PBEsol calculations in GPAW 26.7.0, one candidate at a time, seek an electron affinity of 3.57 eV (within 0.05 eV) among 12 films that contain selenium.

Earlier calculations give the following values of band gap for the candidates:

| candidate | crystal structure | film | band gap (eV) |
|---|---|---|---|
| Pb3TeSe2(010) | C2/c | 19.8 Å | 0.2 |
| Zn2HgSeS2(100) | Imm2 | 7.9 Å | 1.5 |
| CsKSe(110) | half-Heusler | 11.3 Å | 1.7 |
| Hf2SeO3(100) | – | 10 Å, Se at the surface | 0.7 |
| InCuSeS(010) | Cc | 8.0 Å | 0.7 |
| CaSeO4(001) | I4_1/a | 8.7 Å | 3.6 |
| CdHgSeS(11-20) | – | 8 Å, Se at the surface | 1.3 |
| AlAgSe2(110) | I-42d | 4.2 Å | 2.5 |
| ZnCdSe2(010) | Pmc2_1 | 7.2 Å | 1.6 |
| Mg2SeS(010) | Pmmn | 21.3 Å | 1.9 |
| Ge2SeS(010) | Cm | 7.7 Å | 0.8 |
| BaTiSe3(11-20) | P3m1 | 6.8 Å | 1.3 |

For films that contain selenium, earlier results link a larger band gap mostly to a smaller electron affinity. The search uses this to choose candidates. For InCuSeS(010), the first candidate, the electron affinity is 4.39 eV. To bring the value down, ZnCdSe2(010) with a larger band gap (1.6 eV) is calculated next: 4.03 eV. By a straight line through the last two results, the target lies at a band gap of about 2.8 eV. AlAgSe2(110) (2.5 eV) is nearest and yields 3.60 eV. The value falls inside the tolerance, so the search stops with this crystal.